### Search among crystals of four elements for a specified maximum zone-centre phonon frequency without LO shift

A maximum zone-centre phonon frequency without LO shift of 207 cm⁻¹, within 20 cm⁻¹, was sought among 12 crystals of four elements by calculating one candidate at a time with SevenNet-0 in SevenNet.

For each candidate, the volume per atom is known from previous calculations and is shown in the table below.

| candidate | volume per atom (Å³) |
|---|---|
| TiTaSiC (R3m) | 13.421 |
| Zn4Cu4AsP3 (P-43m) | 15.633 |
| MnFeCo2Pt4 (Pmm2) | 13.834 |
| Ba2LiSbO4 (P4/mmm) | 19.563 |
| BaSrRu2O6 (Amm2) | 13.153 |
| Ca2NbBiO6 (Amm2) | 22.119 |
| LiHgPO4 (Pnma) | 12.629 |
| SrRu2PbO6 (P4mm) | 12.820 |
| CrWMo2N4 (P-3m1) | 9.881 |
| Fe5Co2Pd2Pt (Amm2) | 13.114 |
| SrYbMg4Bi4 (C2/m) | 31.821 |
| K2TlAuI6 (P4/mmm) | 44.617 |

Among crystals of four elements, a larger volume per atom has been found in earlier results to go mostly with a lower maximum zone-centre phonon frequency without LO shift, and the choice of candidates was guided accordingly.

1. The calculation for SrRu2PbO6, taken first, gave 493 cm⁻¹.
2. A crystal with a larger volume per atom was needed after this high value, and Ca2NbBiO6, at 22.119 Å³, was calculated, giving 811 cm⁻¹.
3. Contrary to expectation, the result for Ca2NbBiO6 lies further from the target, so the volume per atom alone is not decisive. Further candidates were then calculated. As the value exceeded the target, K2TlAuI6, whose volume per atom is larger at 44.617 Å³, was calculated next and gave 160 cm⁻¹.
4. A crystal with a smaller volume per atom was needed after this low value, and SrYbMg4Bi4, at 31.821 Å³, was calculated, giving 218 cm⁻¹.

The search was accordingly concluded, this crystal being the one that was looked for.